### Adjustment of pressure to reach a target lattice parameter c in MoC (WC type)

Calculations with PBE in VASP 6.6.1 are used to find the pressure at which the lattice parameter c of MoC (WC type) comes to 2.8084 Å, to within 0.0010 Å. Calculations are available only at 0, 3, 6, 9 and 12 GPa.

At 0 GPa, the starting point, the calculation gives 2.8275 Å. So far the result is too high. It is known that pressure usually shortens the lattice parameters. The search therefore moves to 3 GPa, and the result there is 2.8211 Å. On a linear estimate from the last two points, the target would be met at about 9.0 GPa. A run at 9 GPa, the nearest setting available, gives 2.8090 Å. This satisfies the tolerance. The search therefore ends, having required three runs in total.